Calculations with r2SCAN, run in VASP 6.6.1, were set up to find the share of N replaced by P at which the lattice parameter c of WN (WC type) reached 3.189 Å, give or take 0.010 Å. Only a fixed set of settings was available for the simulations: 0, 33.3, 66.7 and 100 %.

The first run, at 0 %, gave 2.899 Å. An extreme setting opened the search and produced a value below the target. The next step therefore went the only way left, to 66.7 %, where the result was 3.077 Å. Since the last step had not gone far enough, a run at 100 % followed. It gave 3.194 Å. This result fell within the tolerance, so no further runs were needed. In all, the search took three runs. Between the runs, the precise target of 3.189 Å corresponded to roughly 98.6 %.